The target is a mean nearest-neighbour distance of 1.8941 Å for Al4GaInN6 (Cm), to within 0.0009 Å. The setting varied is biaxial strain in the (100) plane, and each run uses PET-OMAD-S+D3(BJ) in UPET. The data cover the settings -1.6, -0.8, 0, +0.8 and +1.6 % and no others.

Starting at 0 % yields 1.9044 Å.

At this point the value is too high. From physics, stretching a crystal usually moves its atoms apart, so −0.8 % comes next, with a result of 1.8995 Å.

On a straight line through the previous two results the target falls at about −1.68 %. Running at −1.6 %, the nearest setting, gives 1.8943 Å.

Here the result is close enough to 1.8941 Å to fall within the tolerance, which ends the search.